We ask at which strain along [1-100] under uniaxial stress the minimum direct gap of WSeS (P-3m1) reaches 1.15 eV, within 0.01 eV. vdW-DF-C09 calculations in SIESTA answer this. We used structures relaxed with PBE+D3(BJ). Calculations are available only at -1.2, 0, +1.2 and +2.4 %.

The search begins at 0 %, with a result of 1.07 eV.

This is too low. One run does not show which way to go. A second run at +1.2 % gives 1.00 eV.

A linear estimate from the last two runs gives about -1.4 %. We run at -1.2 %, the closest setting, and obtain 1.15 eV.

This is within the tolerance of the target, so the search stops.